In this protocol the mean nearest-neighbour distance of 17 crystals of space group P-6m2 that contain nitrogen is calculated one crystal after the other with PBE in VASP until one of them reaches 2.1882 Å within 0.0100 Å.

Already available for every candidate is the mean atomic mass, listed in the following table.

```
candidate  mean atomic mass (u)
TaW4CN4                   98.43
CrMo3N4                   49.48
HfCrN2                    64.62
TiNbN2                    42.20
TaV2N3                    54.14
MgSnN2                    42.76
ZrNbN2                    53.04
La2HfN2O2                 73.76
YBe2N2Cl                  28.40
TaNb4C2N3                 61.86
NbMo3N4                   54.60
Sc2TiAgN4                 37.71
TiMoN2                    42.96
Sc2CuSiN4                 29.70
Ba6Bi2PN                 128.69
WN2                       70.62
Al3InN4                   31.47
```

Earlier results for crystals of space group P-6m2 that contain nitrogen show that those with a higher mean atomic mass mostly also have a larger mean nearest-neighbour distance, and this guides the choice of the next candidate.

The search starts with Ba6Bi2PN, whose mean nearest-neighbour distance is calculated to be 3.0548 Å. Since the result lies above the target, we turn to a crystal with a lower mean atomic mass, namely CrMo3N4 at 49.48 u. It gives 2.1149 Å. From the last two results on a straight line, the target lies at about 55.66 u in mean atomic mass. The run on NbMo3N4 (54.60 u) gives 2.1890 Å. Since the value falls inside the tolerance, the search ends here with this crystal as the one sought.